Matching a required bulk modulus among crystals that contain tellurium

A bulk modulus of 87.5 GPa, within 3.0 GPa, is the target for a search among 16 crystals that contain tellurium. The calculations use PBEsol in VASP 6.6.1, one candidate after another.

The table gives the mean nearest-neighbour distance of the candidates, known from earlier calculations.

\begin{tabular}{lrr}
\hline
candidate & structure & mean nearest-neighbour distance (Å) \\
\hline
Ba3Te2Se & P-6m2 & 3.407 \\
MgZn2Al3Sb3Te3 & Cm & 2.648 \\
CaPbTe2 & R-3m & 3.180 \\
NaGa2TlTe4 & I422 & 2.837 \\
Sr4Te3Se & Pm-3m & 3.262 \\
TeSO6 & R-3 & 1.703 \\
HfTeF2 & P4/mmm & 2.223 \\
Mg4TeSe2S & I-42m & 2.527 \\
KLiHgTe2 & I-4m2 & 3.030 \\
Cs2TeICl5 & I4mm & 2.854 \\
GeSnTe2 & P4/mmm & 3.054 \\
ZnCd2TeS2 & P3m1 & 2.512 \\
LiScTe4 & P2\_1/c & 2.818 \\
Cd6Te2SeS3 & P3m1 & 2.590 \\
CuTeCN & R3m & 1.567 \\
LiSbTe2 & P-3m1 & 2.992 \\
\hline
\end{tabular}

For crystals that contain tellurium, earlier results link a larger mean nearest-neighbour distance to a lower bulk modulus in most cases. The choice of the next candidate follows this trend.

The calculation for KLiHgTe2 comes first and yields 21.9 GPa. Since the value lies below the target, TeSO6 is chosen next for its smaller mean nearest-neighbour distance of 1.703 Å. It yields 136.6 GPa. A straight line through the two latest results gives about 2.271 Å for the mean nearest-neighbour distance. The nearest candidate left, HfTeF2 at 2.223 Å, gives 88.5 GPa. Its result meets the target of 87.5 GPa within the tolerance, and the search among the crystals ends.